The electron affinity of films that contain niobium and the selection of a candidate

In this section, 12 films that contain niobium were searched for one with an electron affinity of 4.203 eV to within 0.090 eV. The runs were made one after another with PBE in Quantum ESPRESSO.

For each candidate, the band gap was available from previous calculations, as the table shows.

| candidate | crystal structure | film | band gap (eV) |
|---|---|---|---|
| ScNbO4(001) | I4_1/a | 5.3 Å | 3.735 |
| Y2ScNbO7(010) | Cm | 9.6 Å | 3.670 |
| NbBiO4(010) | P2/c | 5.7 Å | 2.921 |
| Na2TaNbO6(11-20) | R-3 | 8.3 Å | 2.510 |
| NbBO4(110) | I4_1/amd | 4.4 Å | 2.473 |
| NbNO(110) | I4_1md | 5.6 Å | 1.906 |
| Ba2YNbO6(110) | Fm-3m | 9.0 Å | 2.312 |
| NbInO4(001) | P2/c | 5.2 Å | 2.528 |
| NaNbO3(10-11) | – | 9 Å, O at the surface | 3.821 |
| LaNbSi2O8(100) | I-4m2 | 6.9 Å | 2.479 |
| Nb3N5(001) | Cmcm | 5.2 Å | 0.502 |
| NbAlO4(001) | C2/m | 18.7 Å | 3.222 |

For films that contain niobium, earlier work had found that the electron affinity tended to be smaller when the band gap was larger. This served as a guide in choosing candidates.

A first calculation, for LaNbSi2O8(100), gave an electron affinity of 4.644 eV.

As the value was above the target, NbBiO4(010) was calculated next, having a larger band gap, 2.921 eV. It gave 4.263 eV.

With this, the crystal in question had been found, and the search concluded.